The search covers 9 crystals with the half-Heusler structure. Mean nearest-neighbour distance is calculated successively with rSCAN in GPAW until a value within 0.01 Å of 2.44 Å is found. The following table lists the known mean atomic mass of each candidate.

```
candidate  mean atomic mass (u)
TiPtGe                    105.2
NiRuSi                     62.6
TiPtSn                    120.6
ScAuSn                    120.2
AlCuRu                     63.9
YNiSb                      89.8
ScPtSb                    120.6
RbKTe                      84.1
LiAlSi                     20.7
```

The choice of the next candidate follows a trend seen in earlier results for crystals with the half-Heusler structure: a higher mean atomic mass mostly comes with a larger mean nearest-neighbour distance.

1. The search starts with ScPtSb, which gives 2.75 Å.
2. This is too high, so a crystal with a lower mean atomic mass is next: YNiSb, with 89.8 u. It gives 2.74 Å.
3. The value is too high. AlCuRu, whose mean atomic mass is lower at 63.9 u, is calculated next and gives 2.44 Å.

This crystal is the one that was looked for.